### A target density: choosing among crystals of space group Cmmm

The task: among 12 crystals of space group Cmmm, find one with a density of 6.475 g/cm³, within 0.200 g/cm³. Each candidate takes a PBE calculation in VASP 6.6.1, run one after another. The mean atomic mass of every candidate is already known:

| candidate | mean atomic mass (u) |
|---|---|
| NbAl2B3 | 29.88 |
| Al4Cu | 34.29 |
| Al3Pd2Si | 53.65 |
| B5N | 11.34 |
| Pd | 106.42 |
| KZrF4 | 34.39 |
| TiMoTe3 | 105.32 |
| BiTe4 | 143.88 |
| AlB2As3 | 45.56 |
| CaSi2N2 | 24.85 |
| Zr2Al3N | 46.23 |
| ZrIn2S2 | 77.00 |

Earlier results show a rule for crystals of space group Cmmm: if the mean atomic mass is higher, the density is mostly higher too. The choice follows this rule.

1. Candidate one is CaSi2N2, and its density is 1.947 g/cm³.
2. Too low. We pick a crystal with a higher mean atomic mass, TiMoTe3 (105.32 u), and get 6.428 g/cm³.

So this is the crystal we wanted, found after two runs.